Which of 10 crystals of space group Imm2 has a mean nearest-neighbour distance of 2.2859 Å, within 0.0300 Å? The mean nearest-neighbour distance is calculated with PET-MAD-S 1.6 in UPET 0.3.1 for one candidate at a time. For all candidates, the mean atomic mass is already available, as listed below.

| candidate | mean atomic mass (u) |
|---|---|
| MgCd2Te3 | 105.3 |
| Zr3HfSi8 | 56.4 |
| B5As3N2 | 30.7 |
| Hg2SnTeSe2 | 134.2 |
| In5AsN4 | 70.5 |
| GeBi2Te3Se | 136.1 |
| Ti2VCN2 | 31.1 |
| AlGa2Sb2As | 80.8 |
| Zr3Hf2SiCN3 | 71.3 |
| Ga3In2As3N2 | 69.2 |

The choice of candidates is guided by earlier results for crystals of space group Imm2, in which a higher mean atomic mass mostly coincides with a larger mean nearest-neighbour distance. First, In5AsN4 is calculated, giving a mean nearest-neighbour distance of 2.2113 Å. To raise the value, the next candidate is AlGa2Sb2As, with a higher mean atomic mass of 80.8 u. Its result is 2.5730 Å. The last two results, joined by a straight line, point to a mean atomic mass of about 72.6 u. Zr3Hf2SiCN3, with 71.3 u, is the closest remaining candidate and gives 2.2998 Å. The crystal therefore meets the requirement, and no further candidate is examined.